Out of 8 crystals that contain magnesium, we look for a crystal whose effective electron mass comes to 0.43 mₑ, allowing 0.01 mₑ. Its effective electron mass is computed candidate by candidate with LAK in VASP 6.6.1. The structures used here were not relaxed with the same method but had been relaxed beforehand with PBE.

Earlier calculations give the band gap of each candidate, and these values are listed in the table below.

```
candidate          band gap (eV)
Mg4SiSnO8 (F-43m)           3.95
Mg2ZrGeO6 (R3)              4.66
BaMgSe2 (R-3m)              2.36
MgSiO3 (C2/c)               5.33
Mg2GeSnO6 (R3)              3.91
Mg2Zn5CdS8 (R3m)            2.64
Mg2ZnCdO4 (R3m)             2.14
Mg3Cd5SeS7 (R3m)            2.15
```

Since earlier results for crystals that contain magnesium show that a larger band gap mostly goes with a larger effective electron mass, the band gap of each candidate serves as a guide in choosing which one to try.

Our first calculation is for Mg3Cd5SeS7, and it returns an effective electron mass of 0.24 mₑ. Because the last value is too low, the next candidate should have a larger band gap. Mg4SiSnO8, at 3.95 eV, is chosen and yields 0.36 mₑ. If the last two results are joined by a straight line, the target falls at a band gap of about 5.00 eV. The nearest candidate still available is MgSiO3, at 5.33 eV, with a result of 0.43 mₑ. Because this result meets the target of 0.43 mₑ within the tolerance, this crystal is the one the search was after.